Using PBE as run in VASP, calculations are performed for MgCd4Te5 (Imm2) at several values of the biaxial strain in the (010) plane until its mean nearest-neighbour distance lies within 0.001 Å of 2.845 Å. Only the settings 0, +1.2, +2.4 and +3.6 % are available for the runs.

The initial run is made at +3.6 % and gives 2.874 Å. So far the value is too high. Since stretching a crystal usually moves its atoms apart, the next setting should lie on the side that corrects this, and +1.2 % was chosen. It gave 2.855 Å. A straight line through the last two results reaches the target at about −0.1 %. The nearest available setting is 0 %, which gives 2.846 Å. With this result the target of 2.845 Å is met within the tolerance, and the search ends.